### Search over pressure for a target volume per atom of SrZrFe4 (F-43m)

At which pressure does the volume per atom of SrZrFe4 (F-43m) reach 15.09 Å³, within 0.10 Å³? This is determined by calculations with MACE-MPA-0 in MACE 0.3.16. Only the settings 0, 4, 8, 12 and 16 GPa are available for calculation.

A first run at 16 GPa gives 14.30 Å³.

Because pressure lowers the volume per atom, and the value obtained so far is too low, the search was moved to 8 GPa. This run gave 15.15 Å³.

The result lies within the tolerance of the target, so the search was ended after two runs.

For exactly 15.09 Å³, interpolation between runs gives about 8.56 GPa.